## Finding the thickness of a film with (10-11) faces that gives Hf2CN4 (P-3m1) a set minimum direct gap

Question: at which thickness of a film with (10-11) faces does the minimum direct gap of Hf2CN4 (P-3m1) reach 3.257 eV, within 0.005 eV? Answered with r2SCAN calculations in the unnamed code. Runs are limited to 5.7, 8.5, 11.3 and 14.2 Å.

Starting at 14.2 Å, the result is 3.140 eV.

First run at an extreme setting: the value is too low. All remaining settings lie on one side of it. Next is 11.3 Å, with a result of 3.208 eV.

The last step moved toward the target but fell short, so 8.5 Å is next. It gives 3.259 eV.

That lies close enough to the target of 3.257 eV, and the search stops here after three runs.